This brief searches 8 films that contain tellurium for one whose ionisation energy is 4.933 eV, to within 0.030 eV. Each candidate is calculated in turn with PBE, using VASP 6.6.1. The crystal structures had been relaxed with PBEsol before these calculations.

Earlier calculations give the band gap for every candidate, as shown in the table.

| candidate | crystal structure | film | band gap (eV) |
|---|---|---|---|
| Ge5Te4S(010) | Cm | 6.1 Å | 0.46 |
| GeTe(001) | rock salt | 4.3 Å | 0.36 |
| Ge4SnTe5(010) | Cm | 4.2 Å | 0.38 |
| Hg2TeS(11-20) | R3m | 6.6 Å | 0.79 |
| Ge2SnTe3(010) | Cm | 8.5 Å | 0.51 |
| Cd5TeSeS3(11-20) | R3m | 8.5 Å | 1.45 |
| Sc2TeSeO(11-20) | R3m | 5.5 Å | 1.36 |
| TlMo3Te3(0001) | P6_3/m | 9.1 Å | 0.17 |

Earlier results for films that contain tellurium show that those with a larger band gap mostly have a higher ionisation energy. This guides the choice of candidates.

Calculating Ge4SnTe5(010) first gives an ionisation energy of 4.339 eV. Too low. A larger band gap should help, so Hg2TeS(11-20) (0.79 eV) comes next and yields 5.176 eV. Too high. A smaller band gap should help, so Ge2SnTe3(010) (0.51 eV) comes next and yields 4.468 eV. No match was found. The expected band gap lies between 0.51 eV and 0.79 eV, based on the results collected and on the rule that steered the search. None of the candidates not yet tried falls inside this interval. The one that came closest was Hg2TeS(11-20), with 5.176 eV.